## A target mean nearest-neighbour distance among crystals that contain tin

The task is to find a crystal with a mean nearest-neighbour distance of 2.153 Å, within 0.020 Å, among 10 crystals that contain tin. Each candidate is calculated separately with SevenNet-0+D3(BJ) in SevenNet.

For each candidate, the mean atomic mass is known in advance, as listed below.

| candidate | structure | mean atomic mass (u) |
|---|---|---|
| CdSnO2 | Cm | 66 |
| SrZr2SnO6 | Cmmm | 48 |
| SiGeSn2O8 | Pmmm | 39 |
| TiSi3Sn2O12 | P2 | 31 |
| KSn2BiO6 | Amm2 | 58 |
| Si3SnO8 | C2 | 28 |
| KScSn2O6 | Amm2 | 42 |
| SnSiO4 | F222 | 35 |
| Ge2SnO6 | C222 | 40 |
| Si3SnO8 | C2/m | 28 |

Among crystals that contain tin, a higher mean atomic mass has mostly gone with a larger mean nearest-neighbour distance in earlier results. The search uses this to choose among the candidates.

Starting with SiGeSn2O8, we obtain 1.913 Å.

Too low a result points to a crystal with a higher mean atomic mass. The choice is KSn2BiO6, with 58 u. It yields 2.140 Å.

The tolerance is satisfied. The search ends with this crystal.